Searching films that contain arsenic for a given ionisation energy

This part of the data set asks which of 8 films that contain arsenic has an ionisation energy of 4.979 eV, within 0.020 eV. The ionisation energy is calculated for one candidate at a time with WC in SIESTA. The calculations use structures that had first been relaxed with PBE.

The table below lists the band gap of each candidate, taken from earlier calculations.

| candidate | crystal structure | film | band gap (eV) |
|---|---|---|---|
| Ga2InAs3(11-20) | P3m1 | 8.4 Å | 1.06 |
| GaIn2As2N(100) | Imm2 | 5.9 Å | 0.68 |
| AlInBAs3(11-20) | P3m1 | 3.9 Å | 1.46 |
| Ga4InAs5(100) | Imm2 | 4.1 Å | 1.61 |
| GaAlAs2(11-20) | R3m | 10.2 Å | 0.83 |
| In6Sb3AsP2(10-10) | P31m | 6.7 Å | 0.76 |
| AlBSbAs(11-20) | R3m | 7.8 Å | 0.32 |
| Al2Ga2AsP3(010) | Cm | 3.9 Å | 2.00 |

Within films that contain arsenic, previous results show a link between the two properties: a larger band gap mostly means a higher ionisation energy. The next candidate is chosen with this in mind.

For the first candidate, AlInBAs3(11-20), the calculation gives 5.336 eV. To bring the result down, the search picks a crystal with a smaller band gap: In6Sb3AsP2(10-10) (0.76 eV). It gives 4.966 eV. It matches the target of 4.979 eV, so the search ends here.